# Tuning the band gap of Hf2GeSnO8 (Immm) through the biaxial strain in the (001) plane

The aim here is to find the biaxial strain in the (001) plane at which Hf2GeSnO8 (Immm) has a band gap of 3.76 eV, to within 0.02 eV, using HSE06 in VASP. The structures used here come from a prior relaxation with PBE. Runs are only possible at the following settings: -2.4, -1.6, -0.8 and 0 %.

The search begins at 0 %, with a result of 3.46 eV. With the first run already at an end of the range and its value too low, there was just one direction left to go. Moving that way to -1.6 % gave 3.75 eV. This meets the tolerance, and the search ends here, having taken two runs in total.